The aim is to identify, among 9 crystals that contain phosphorus, one with an elastic constant C12 of 28 GPa (within 2 GPa), calculating candidates one after another with MACE-MPA-0 in MACE.

Listed below is the volume per atom for each candidate, as known from earlier calculations.

| candidate | structure | volume per atom (Å³) |
|---|---|---|
| TaNb2P3 | P-3m1 | 15.085 |
| Al4As3P | R3m | 22.662 |
| GaIn2As2P | I-4m2 | 26.708 |
| Al4Ga2As5P | P3m1 | 23.097 |
| Mg2SnPBr3 | P4/mmm | 26.163 |
| AlIn5PN5 | P3m1 | 16.504 |
| Al2B4PN5 | P3m1 | 8.940 |
| Al2AsP | R3m | 21.932 |
| Al2PN | P3m1 | 15.199 |

For crystals that contain phosphorus, earlier results indicate that the elastic constant C12 is mostly lower where the volume per atom is larger. This relation was used to choose candidates.

First in line is AlIn5PN5, yielding 74 GPa. Too high. A crystal with a larger volume per atom is chosen, Al4Ga2As5P (23.097 Å³), and gives 62 GPa. As the value is above the target, GaIn2As2P is chosen next for its larger volume per atom of 26.708 Å³, and it gives 28 GPa. Because this result lies within the tolerance, this crystal is the one sought, identified after three runs.